### Biaxial strain in the (0001) plane as a control on the density of ZrHfMo4N6 (P3m1)

Calculations with PET-OMat-S in UPET 0.3.1 are used to determine the biaxial strain in the (0001) plane at which ZrHfMo4N6 (P3m1) has a density of 9.619 g/cm³, to within 0.010 g/cm³. It should be kept in mind that the calculations were restricted to -0.8, 0, +0.8 and +1.6 %.

Starting at 0 %, the result is 9.510 g/cm³.

The current value is too low, and the physics offers a clear guide here: stretching a crystal usually lowers its density. Following this, the search turns to −0.8 %, where the value is 9.614 g/cm³. That result is close enough to the target, so no further runs are needed. In total the search took two runs.